We want to find the biaxial strain in the (0001) plane at which Si7Sn9 (P3m1) has a volume per atom of 28.13 Å³, within 0.05 Å³. The runs are done with MACE-MPA-0 in MACE. Keep in mind that calculations are available only at -1.5, -0.75, 0, +0.75 and +1.5 %, so the answer has to be one of these settings.

The calculation at 0 % comes out at 28.39 Å³. So far the result is too high. Recall that stretching a crystal usually gives it more volume. Following that, we try −1.5 % next and obtain 27.95 Å³. Drawing a straight line through the last two results, we expect the target at about −0.89 %. The nearest setting we can use is −0.75 %, and it gives 28.16 Å³. The result lies within the tolerance, and we are done.